Among 10 crystals of space group P4/mmm, one with a net spin moment per atom of 1.06 μB, within 0.04 μB, was sought. Candidates were calculated one after another with PBEsol, using SIESTA.

Values of density of states near the Fermi level from earlier calculations were available for all candidates and are given below.

\begin{tabular}{lr}
\hline
candidate & DOS within 0.2 eV of the Fermi level (states/eV per atom) \\
\hline
Co5NiCu2 & 1.10 \\
TiAlAg2 & 0.61 \\
Sr2HfCrO6 & 0.38 \\
SrZrFe2O6 & 0.48 \\
Sr2ZrCrO6 & 0.38 \\
CoNi & 1.10 \\
Fe3Pt & 0.86 \\
Sr2TiCrO6 & 0.30 \\
Sr2ZrOsO6 & 0.33 \\
Ba2TaFeO6 & 0.24 \\
\hline
\end{tabular}

Among crystals of space group P4/mmm, a higher density of states near the Fermi level had mostly gone with a larger net spin moment per atom in earlier results. The choice was guided by this.

1. TiAlAg2 was calculated first. Its net spin moment per atom was 0.22 μB.
2. Since the value fell short of the target, the next candidate was Co5NiCu2, with a higher density of states near the Fermi level of 1.10 states/eV per atom. Its result was 1.08 μB.

With this result the crystal sought was found, and no further candidates were calculated.